Target mean nearest-neighbour distance of TaNbSe2S2 (single layer): search over biaxial strain in its plane

The mean nearest-neighbour distance of TaNbSe2S2 (single layer) is to reach 2.5067 Å, within 0.0007 Å, by choice of the biaxial strain in its plane. Runs use AM05 in Quantum ESPRESSO 7.5. Runs are possible only at the following settings: -0.8, 0, +0.8 and +1.6 %.

The first run, at -0.8 %, gives 2.4928 Å. The value so far is too low. Since stretching a crystal usually moves its atoms apart, the next run uses +0.8 %, which gives 2.5016 Å. The last two runs, joined by a straight line, put the target at about +1.73 %. The run at +1.6 %, nearest available, gives 2.5064 Å. That is close enough to the target, so the search stops here.